Calculations with r2SCAN+D3(BJ)-ATM in the unnamed plane-wave code, made for one candidate at a time, are to find which of 14 crystals of two elements has a transverse speed of sound of 3.0 km/s, within 0.2 km/s. The mean nearest-neighbour distance of every candidate is known from previous calculations and is collected in the following table.

| candidate | mean nearest-neighbour distance (Å) |
|---|---|
| SnO2 (rutile) | 2.054 |
| GeO2 (rutile) | 1.875 |
| SiSn (rock salt) | 2.795 |
| InSb (zinc blende) | 2.826 |
| RuSe2 (Pa-3) | 2.472 |
| InAs (zinc blende) | 2.635 |
| Al2O3 (R-3c) | 1.852 |
| InP (zinc blende) | 2.548 |
| ZrC (rock salt) | 2.350 |
| SiSn (NiAs type) | 2.814 |
| SiSn (wurtzite) | 2.592 |
| SiO2 (rutile) | 1.758 |
| InSe (rock salt) | 2.917 |
| SiSn (Pmm2) | 2.554 |

Since earlier results for crystals of two elements mostly pair a larger mean nearest-neighbour distance with a lower transverse speed of sound, the candidates are chosen accordingly. The calculation for the first candidate, InSe, yields 1.5 km/s. The value falls short of the target, so the search moves to a smaller mean nearest-neighbour distance, taking SiSn (wurtzite) (2.592 Å). Its result is 3.1 km/s. The result agrees with 3.0 km/s within the tolerance, which identifies this crystal as the one sought.